The aim is to identify the pressure for which LiGaSiO4 (C2/m) exhibits a lattice parameter a of 9.651 Å within 0.009 Å. The calculations employ PBEsol as implemented in VASP 6.6.1. In the present work, only the settings 0, 4, 8 and 12 GPa were accessible to calculation.

At 0 GPa, the first result is 9.825 Å.

The current value is too high. As pressure usually shortens the lattice parameters, the appropriate next setting is 8 GPa, for which the calculation returned 9.704 Å.

The straight line through the preceding two runs meets the target at roughly 11.5 GPa. At the nearest available setting, 12 GPa, the result is 9.646 Å.

This falls within the tolerance, and the search is accordingly concluded.